The question here is which of 10 crystals of space group I-42m has a band gap of 3.241 eV, within 0.090 eV. I calculated the band gap for one candidate at a time with RPBE in GPAW. The geometry of each crystal comes from a prior relaxation with PBEsol.

Below, each candidate is listed with its mean atomic mass, which is already known.

| candidate | mean atomic mass (u) |
|---|---|
| ZnAu2SnS4 | 88.28 |
| MnCu2SnS4 | 53.62 |
| NaLaSn2O6 | 49.53 |
| AgIO4 | 49.79 |
| ZnAu2SnSe4 | 111.74 |
| ScZr2AgO6 | 43.13 |
| ScZr2CuO6 | 38.69 |
| RbLaSn2O6 | 55.78 |
| NaScZr2O6 | 34.64 |
| ZnAu2SnTe4 | 136.05 |

Earlier results show a tendency among crystals of space group I-42m: a higher mean atomic mass mostly goes with a smaller band gap. This served as a guide for the choice. I began with ZnAu2SnSe4, which gave 0.000 eV. The value was too low. NaScZr2O6 has a lower mean atomic mass (34.64 u) and gave 3.192 eV. Its value matches the target of 3.241 eV within the tolerance, so this is the crystal I was looking for.